The biaxial strain in the (10-10) plane is sought at which Li2GaNi3 (R-3m) has a density of 5.649 g/cm³ within 0.010 g/cm³. Each run is a PBEsol calculation in VASP 6.6.1. Runs can be performed at -1, 0, +1 and +2 % and at no other setting.

Starting at 0 % gives 5.686 g/cm³.

The current value is too high. It is known that stretching a crystal usually lowers its density, so the search moves to +1 % and obtains 5.613 g/cm³.

No setting meets the tolerance. The target 5.649 g/cm³ lies between the results for 0 % and +1 %, but neither is close enough. The nearest is +1 %, with 5.613 g/cm³. Linear interpolation reaches the target at about +0.5 %.